# Screening crystals of space group I4/mmm for a chosen lattice parameter a

Aim of this series: pick out, from 8 crystals of space group I4/mmm, a crystal with a lattice parameter a of 5.001 Å within 0.040 Å, calculating one candidate at a time with PBE+D4 in the unnamed code. The table gives the known mean atomic mass of every candidate.

| candidate | mean atomic mass (u) |
|---|---|
| SnF4 | 38.9 |
| TiH2 | 16.6 |
| BaAl4 | 49.1 |
| LaC2 | 54.3 |
| BaO2 | 56.4 |
| Sr2Sb | 99.0 |
| Ca2ZnN2 | 34.7 |
| SrO2 | 39.9 |

Among crystals of space group I4/mmm, a higher mean atomic mass had mostly gone with a larger lattice parameter a in earlier results. The search was steered by this.

The search began with BaO2. Result: 3.810 Å. The last result was below the target. Next was Sr2Sb, chosen for its higher mean atomic mass of 99.0 u, and it gave 4.989 Å. That matched the target of 5.001 Å within the tolerance, and the search among crystals stopped here.